A scan over the thickness of a film with (001) faces to reach a wanted band gap for YN (rock salt)

The question here is at which thickness of a film with (001) faces the band gap of YN (rock salt) reaches 1.399 eV, within 0.008 eV. We answer it with HSE06@PBE calculations in GPAW. All calculations start from structures relaxed earlier with PBE. Runs can be done at 7.4, 9.8, 12.3 and 14.7 Å, but not at any setting in between or beyond.

At 12.3 Å, the first result is 1.346 eV. The value is below the target, but one run alone cannot tell us which way to move. A second run at 7.4 Å gives 1.475 eV. Since the results at 7.4 Å and 12.3 Å bracket the target, we try 9.8 Å, which lies between them, and get 1.400 eV. That falls close enough to 1.399 eV, and the search is done.